Search over pressure for AlAs (zinc blende). Target maximum zone-centre phonon frequency without LO shift: 367 cm⁻¹ ± 2 cm⁻¹. Method PBE, program Quantum ESPRESSO. We can compute at 0, 2, 4 and 6 GPa, and at no setting in between.

The starting run, at 0 GPa, yields 346 cm⁻¹. Too low on the first run, which already used an extreme setting. The search can only continue on the opposite side. 4 GPa gives 368 cm⁻¹. Close enough to the target of 367 cm⁻¹. Search finished. An interpolation puts exactly 367 cm⁻¹ at roughly 3.82 GPa.